Which of 9 crystals of space group Imma that contain oxygen has a minimum direct gap of 5.2 eV, within 0.1 eV? The minimum direct gap is calculated one candidate at a time with PBE in SIESTA. Structures were taken from an earlier relaxation with PBEsol. The mean atomic mass of each candidate is already known. It is listed below.

| candidate | mean atomic mass (u) |
|---|---|
| MgZnSiO4 | 26 |
| ZnCdSb2O7 | 48 |
| LaAlO3 | 43 |
| Mg2ZrO4 | 29 |
| Nb2ZnCdO7 | 43 |
| BaZrPb2O7 | 69 |
| Ta2ZnCdO7 | 59 |
| MgGa2O4 | 33 |
| NaAlH2CO5 | 14 |

Among crystals of space group Imma that contain oxygen, earlier results link a higher mean atomic mass to a smaller minimum direct gap in most cases. We use this to choose.

We start with Nb2ZnCdO7, which gives 2.2 eV. This is too low. A crystal with a lower mean atomic mass is next: NaAlH2CO5, with 14 u. It gives 5.2 eV. This meets the target of 5.2 eV. The search ends here.